For YZn (CsCl type), the pressure is varied until the volume per atom comes to 21.971 Å³, within 0.080 Å³. The calculations use r2SCAN in GPAW. Calculations are limited to 0, 2, 4 and 6 GPa.

A first calculation at 0 GPa yields 22.628 Å³. The current value is too high. Since pressure lowers the volume per atom, the next run uses 4 GPa, which gives 21.430 Å³.

The last two results, joined by a straight line, reach the target at about 2.2 GPa. At 2 GPa, the nearest available setting, the result is 21.990 Å³. This matches the target within tolerance. Three runs in total.